For SnO2 (rutile), the pressure is adjusted until the band gap comes to 0.60 eV, within 0.04 eV. The band gap is calculated with PBEsol in SIESTA. Runs are available only at 0, 5, 10 and 15 GPa.

At 0 GPa, the first run gives 0.30 eV.

The starting setting was the most extreme one available. Its value fell short of the target. Settings on the far side do not exist, so the search moved the other way. With 5 GPa, the value is 0.57 eV.

The target of 0.60 eV is reached within the tolerance. The search ends here after two runs.